The goal is the pressure at which Nb2Si3C5 (R3m) has a lattice parameter c of 40.2702 Å, to within 0.0100 Å. Each run uses PBEsol in VASP. The available settings are 0, 2, 4 and 6 GPa. No others can be computed.

The first run, at 0 GPa, gives 40.5495 Å.
The result is too high, and pressure usually shortens the lattice parameters. So 2 GPa is the next setting. It yields 40.4502 Å.
A linear estimate from the last two points gives about 5.6 GPa. We run the closest available setting, 6 GPa, and get 40.2655 Å.
The target is met at 6 GPa, with 40.2655 Å. That took three runs in total.